Picking a crystal by its volume per atom from among crystals that contain titanium

The task: find among 9 crystals that contain titanium one whose volume per atom is 17.88 Å³, within 0.30 Å³. I worked through the candidates one at a time with rev-vdW-DF2 in CP2K.

The table gives the mean atomic mass of each candidate, which I knew beforehand:

\begin{tabular}{lrr}
\hline
candidate & structure & mean atomic mass (u) \\
\hline
SrTiO3 & Amm2 & 36.70 \\
Ti2NbMoN4 & P2/m & 42.58 \\
TiSeS & R3m & 52.97 \\
TiTa & R-3m & 114.41 \\
TiWSi4 & F222 & 57.34 \\
TiCu2AgW & I4mm & 93.33 \\
TiTaCu2Ag & I4mm & 92.76 \\
TiGeO3 & R-3 & 33.70 \\
ZrHfTiTe2Se4 & Cm & 98.74 \\
\hline
\end{tabular}

Earlier results for crystals that contain titanium show that those with a higher mean atomic mass mostly have a larger volume per atom, and I used this to guide my choice.

I began with TiGeO3 and got 14.25 Å³.

That is too low, so next comes a crystal with a higher mean atomic mass: TiWSi4, with 57.34 u. It gives 13.96 Å³.

Against the rule of thumb, the result for TiWSi4 drifted away from the target. The mean atomic mass alone does not decide, and I went on. Since the value is too low, I chose TiTaCu2Ag, with a mean atomic mass of 92.76 u, which is higher. The result is 15.12 Å³.

Falling short of the target, I turned to a crystal with a higher mean atomic mass, TiTa at 114.41 u. It gives 17.79 Å³.

So this is the crystal the search was meant to find.